The question here is which of 13 crystals that contain sulfur has a shear modulus of 54 GPa, within 1 GPa. The shear modulus is calculated with PET-OMat-S in UPET, one candidate at a time.

For each candidate the volume per atom is already known from earlier calculations. These values are collected below.

| candidate | structure | volume per atom (Å³) |
|---|---|---|
| LiScS2 | R-3m | 18.0 |
| ZnCd3SeS3 | Imm2 | 25.4 |
| TaSbS2 | P-6m2 | 21.1 |
| Zn2AlAgS4 | I-42m | 20.9 |
| ZnCdHg2S4 | P3m1 | 25.0 |
| InCo3PbS2 | R-3m | 16.5 |
| PrMnSO2 | P4/mmm | 15.1 |
| MgCdHg2Te3S | Amm2 | 33.3 |
| Zn4CdSe2S3 | Cm | 22.6 |
| Ba4Sn3PbS8 | P1 | 31.3 |
| MgZnCd2Te3S | P1 | 31.2 |
| CdNiS2 | R3m | 20.4 |
| Lu3Sc5S | P-62m | 24.1 |

The choice is guided by a trend seen in earlier results for crystals that contain sulfur: a larger volume per atom mostly comes with a lower shear modulus.

1. The first candidate is Lu3Sc5S, and its shear modulus comes out as 29 GPa.
2. That falls short, so a crystal with a smaller volume per atom is next. For PrMnSO2, with a volume per atom of 15.1 Å³, we find 54 GPa.

This crystal is the one we were looking for, found after two runs.